# Target strain normal to the plane of TaNbN2 (Pm): scan in biaxial strain in the (001) plane

Target: strain normal to the plane of TaNbN2 (Pm) equal to -1.203 % (tolerance 0.100 %). Varied: biaxial strain in the (001) plane. Method: PET-OMAD-S, UPET. The data set contains runs at -2, -1, +1 and +2 % and at no other settings.

Starting value: 0.639 % at -1 %. Value so far: too high. Physically, a crystal that is stretched in a plane usually gets thinner across it. The search therefore moves to +2 %, with the result -1.139 %. This is within the tolerance, and the search ends.